There are 15 crystals of space group Immm to choose from. The aim is a formation energy of −1.472 eV/atom, within 0.090 eV/atom. Candidates are calculated one after the other with PBEsol in the unnamed plane-wave code. Earlier calculations give the mean nearest-neighbour distance of each candidate. The table lists them.

| candidate | mean nearest-neighbour distance (Å) |
|---|---|
| Nb2NiSi2 | 2.4076 |
| Mg2SnS3 | 2.6138 |
| TiIr2WO8 | 1.9533 |
| AlSb | 2.8129 |
| Sc4InN5 | 2.2192 |
| Hf2SiSnO8 | 1.9071 |
| Al2InFe3Co6 | 2.4215 |
| Ga8Pb3 | 2.7170 |
| CoNi2Si6 | 2.3020 |
| Hf2Ta3C5 | 2.2319 |
| VPd2 | 2.6626 |
| HfGe3O8 | 1.9111 |
| Hf3CN2 | 2.2603 |
| SrCd2O3 | 2.2733 |
| IrRu3O8 | 1.9368 |

Earlier results for crystals of space group Immm help here. In them, mean nearest-neighbour distance and formation energy mostly increase together. The choice of candidate follows from this.

The first crystal tried is AlSb. The result is 0.027 eV/atom. The value is too high. We therefore choose a crystal with a smaller mean nearest-neighbour distance. That crystal is Hf2Ta3C5, with 2.2319 Å. It gives −0.837 eV/atom. This is above the target. A smaller mean nearest-neighbour distance should help. TiIr2WO8 has a mean nearest-neighbour distance of 1.9533 Å, and its result is −1.714 eV/atom. The result is too low. The search moves to a larger mean nearest-neighbour distance. The next candidate is Sc4InN5, at 2.2192 Å. It yields −1.593 eV/atom. The closest result of the search was −1.593 eV/atom, found for Sc4InN5. By the guiding rule and the values obtained, the wanted mean nearest-neighbour distance lies between 2.2192 Å and 2.2319 Å. None of the untried candidates reaches that range. The search ends at this point.